## Finding the strain along [1-100] under uniaxial stress that gives MgCdSn2O6 (R3) a chosen minimum direct gap

At which strain along [1-100] under uniaxial stress does the minimum direct gap of MgCdSn2O6 (R3) come to 1.752 eV, within 0.004 eV? This is answered with PBEsol+D3(BJ) in SIESTA. The geometry of each crystal was relaxed beforehand, using PBEsol. The available runs are limited to -1, 0, +1 and +2 %.

The first run, at +2 %, gives 1.664 eV.

The opening run used the extreme setting at one end. Its result was too low. So the search moves inward to 0 %. This gives 1.750 eV.

This is within the tolerance. The search ends here.